The pressure that gives BAsO4 (I-4) a chosen mean nearest-neighbour distance

Runs with PBEsol in VASP determine the pressure at which BAsO4 (I-4) has a mean nearest-neighbour distance of 1.500 Å, within 0.001 Å. Only the settings 0, 2.5, 5 and 10 GPa are available for this search.

The search begins at 0 GPa, which yields 1.513 Å. So far the result is too high, and pressure usually brings the atoms closer together. The next run therefore uses 5 GPa and yields 1.506 Å.

By a linear estimate from the last two runs, the target lies at about 9.3 GPa. At the nearest setting, 10 GPa, the result is 1.500 Å. The value falls within the tolerance of the target, which ends the search.